Finding the biaxial strain in the (0001) plane that gave Al2AsP (R3m) a set minimum direct gap

Calculations with RPBE in GPAW were used to find the biaxial strain in the (0001) plane that brought the minimum direct gap of Al2AsP (R3m) to 1.568 eV, within 0.040 eV. The runs were limited to 0, +1.5, +3 and +4.5 %. No other settings were possible.

First run at 0 %: 2.086 eV. The first run had used a setting at one end of the range, and its result was too high. Only settings on one side were left, so +3 % came next. It gave 1.594 eV. The result lay within the tolerance, so the search stopped there.